Runs with PBEsol in VASP were carried out on LiNbSO2 (Cc) to find the biaxial strain in the (001) plane that gives a volume per atom of 13.21 Å³, within 0.01 Å³. The runs are limited to 0, +0.75, +1.5 and +2.25 %, and no other settings can be calculated.

A first run was made at +2.25 %, giving 13.50 Å³.
The result so far is too high. Given that stretching a crystal usually gives it more volume, the appropriate next setting is +0.75 %, and the value obtained with it is 13.31 Å³.
A linear estimate from the last two runs places the target near −0.04 %. The closest available setting is 0 %, where 13.21 Å³ was obtained.
The result lies within the tolerance of the target, and no further runs are made. In total, three runs were required.